Effective electron mass of Y3CF5 (P-62m) as a function of pressure

The aim is to find the pressure at which the effective electron mass of Y3CF5 (P-62m) reaches 0.33 mₑ, within 0.01 mₑ. This is determined with PBEsol calculations in SIESTA 5.4.2. Runs are available at 0, 2, 4 and 6 GPa and at no intermediate or further settings.

The first calculation is done at 0 GPa and gives 0.47 mₑ. The first run used a setting at one end of the available range, and the result was too high. Only settings on one side are therefore left, and 4 GPa was run next. It gave 0.36 mₑ. The straight line through the two most recent results crosses the target at about 5.1 GPa. At 6 GPa, the nearest setting available, the result is 0.33 mₑ. This is sufficiently close to the target of 0.33 mₑ, so the search ends after three runs.